Matching a set density within crystals of space group I4/mmm

Which of these 11 crystals of space group I4/mmm has a density of 1.840 g/cm³, within 0.400 g/cm³? We find out by calculating one candidate after another with LDA in ABINIT. The table lists the known mean atomic mass of each candidate.

| candidate | mean atomic mass (u) |
|---|---|
| InAu2 | 170 |
| ZrPd2 | 101 |
| BaRu2As2 | 98 |
| BaIr2P2 | 117 |
| WGe2 | 110 |
| CaMo2As2 | 76 |
| BaZn2P2 | 66 |
| Au2Sn | 171 |
| Ni2Si | 48 |
| HfPd2 | 130 |
| LiCl | 21 |

For crystals of space group I4/mmm, earlier results point one way: a higher mean atomic mass mostly comes with a higher density. The choice of candidate follows this.

Ni2Si first. Its density is 6.880 g/cm³.

The result is above the target, so we move to a lower mean atomic mass. LiCl has 21 u and gives 1.899 g/cm³.

This crystal meets the condition, and the search ends here.